Which of 11 crystals that contain aluminium has a Young's modulus of 73 GPa, within 10 GPa? We calculate the Young's modulus one candidate at a time with PET-MAD-S 1.6 in UPET. Earlier calculations supply the formation energy for all candidates. We list them in the table below.

| candidate | structure | formation energy (eV/atom) |
|---|---|---|
| YScAlN3 | C2/c | -1.6864 |
| Al2GaAsN2 | I-4m2 | -0.6835 |
| AlB2PN2 | Imm2 | -0.8108 |
| HfZn3AlGa2 | C2/c | -0.1681 |
| AlIn3SbP3 | Amm2 | -0.3573 |
| ScAlGaN3 | C2/c | -1.2453 |
| TaNb2AlW4 | P4/mmm | 0.0002 |
| Sc2AlN3 | I4/mmm | -1.8650 |
| Al2InBSb4 | P3m1 | 0.0677 |
| GaAlP2 | P3m1 | -0.6216 |
| ScAl2Ga3N6 | P3m1 | -1.1662 |

For crystals that contain aluminium, earlier results link a higher formation energy mostly to a lower Young's modulus. We pick candidates with this in mind. A first calculation for YScAlN3 yields 312 GPa. The value lies above the target, so the next candidate has a higher formation energy: HfZn3AlGa2 at -0.1681 eV/atom, giving 121 GPa. That is too high, so we take a crystal with a higher formation energy: Al2InBSb4, with 0.0677 eV/atom. It gives 73 GPa. With this the target 73 GPa is reached, and this crystal is our answer. The search uses three runs.